The aim was a formation energy of -2.642 eV/atom for RbTaO3 (C2/m), within 0.001 eV/atom, by varying the share of Rb replaced by K. Calculations used SevenNet-l3i5 in SevenNet. Only 0, 25, 50, 75 and 100 % are available as settings for the runs.

The first run, at 0 %, gives -2.627 eV/atom. The first run, at one end of the range of settings, gave a value above the target. All remaining settings lay on one side of it. We therefore ran 50 % next, which gave -2.642 eV/atom. This meets the target within the tolerance. The search required two runs.